### Thickness of a film with (110) faces as a control on the density of states near the Fermi level of Mo (bcc)

The task was to find the thickness of a film with (110) faces that brought the density of states near the Fermi level of Mo (bcc) to 0.780 states/eV per atom, within 0.010 states/eV per atom. Calculations were done with PBE+rVV10L in VASP. All structures had first been relaxed with PBE. The search was limited to the settings for which runs were possible, namely 4.5, 8.9, 13.4 and 17.9 Å.

Starting at 13.4 Å, we obtained 0.826 states/eV per atom. As the value was too high and the direction unclear, we made a second run at 8.9 Å. The result was 0.965 states/eV per atom. The last step went the wrong way, so the next run was at 17.9 Å, on the other side. It gave 0.780 states/eV per atom. This was within the tolerance, and the search ended after three runs.